### Screening crystals of space group R3 that contain oxygen for a target value of volume per atom

We seek, among 13 crystals of space group R3 that contain oxygen, a crystal with a volume per atom of 10.1 Å³ to within 0.1 Å³. Each candidate is calculated in turn with PET-OMat-S, using UPET.

Each candidate's mean atomic mass is known beforehand, as the following table shows.

```
candidate       mean atomic mass (u)
Pt3TeO6                           81
ScGa2InO6                         40
TiV2RuO6                          35
Li2TaSbO6                         41
NaLiHfWO6                         49
Li7TaO6                           23
Li2Ta3NbAg2O12                    53
NaFeAs2O6                         32
AlFe3O6                           29
FeCuGe2O6                         36
TiTaMn2O6                         43
Li2ZrMoO6                         30
NaFeSb2O6                         42
```

Among crystals of space group R3 that contain oxygen, a higher mean atomic mass has mostly gone together with a larger volume per atom in earlier results. The search makes use of this tendency. We begin with ScGa2InO6, for which the calculation gives 11.3 Å³. As the last result is too high, we move to Li2ZrMoO6, whose mean atomic mass is lower at 30 u, and obtain 11.0 Å³. Being too high, this points towards a lower mean atomic mass. The candidate Li7TaO6, with a mean atomic mass of 23 u, gives 9.4 Å³. A linear estimate through the last two points gives a mean atomic mass of about 26 u for the target. The remaining candidate closest to this is AlFe3O6, with 29 u, and the calculation gives 10.1 Å³. That agrees with 10.1 Å³ within the tolerance, so this crystal is the one we were looking for.